### A target band gap among crystals of space group P2_1/m

The aim was to find, among 12 crystals of space group P2_1/m, one whose band gap is 2.1 eV to within 0.1 eV, calculating candidates one after another with r2SCAN in VASP 6.6.1. The geometries used here come from earlier relaxations with r2SCAN+D3(BJ).

The table gives the known mean atomic mass of every candidate.

```
candidate  mean atomic mass (u)
MgSnO2                       44
Sb4Te3S3                     97
MoTe2                       117
W2Te3Se                     138
Sb4Se3S3                     82
Ti2Te3Se                     93
PtSeS                       102
Mo2Te3Se                    109
Mo2SeS3                      61
HfS3                         69
Sn2SeS3                      69
Re2Te3Se                    139
```

Since crystals of space group P2_1/m with a higher mean atomic mass have mostly shown a smaller band gap in earlier results, the candidates are chosen with this in mind. The search began with Ti2Te3Se, with a result of 0.0 eV. Since the result is too low, we chose MgSnO2, whose mean atomic mass is lower at 44 u, and obtained 2.0 eV. This is within the tolerance, so the crystal sought has been found after two runs.